Finding the biaxial strain in the (0001) plane that gives LaBr3 (P6_3/m) a chosen in-plane stress

For LaBr3 (P6_3/m), we search for the biaxial strain in the (0001) plane at which the in-plane stress equals −0.88 GPa within 0.08 GPa. All runs use PBEsol in VASP. Only -2.4, -1.2, +1.2 and +2.4 % are available as settings for the runs.

We begin with −1.2 %. The result is −0.41 GPa. We know that more stretching needs more tensile stress. With the current value too high, this points to −2.4 %, which yields −0.84 GPa. The result meets the target −0.88 GPa within the tolerance, and we stop here after two runs.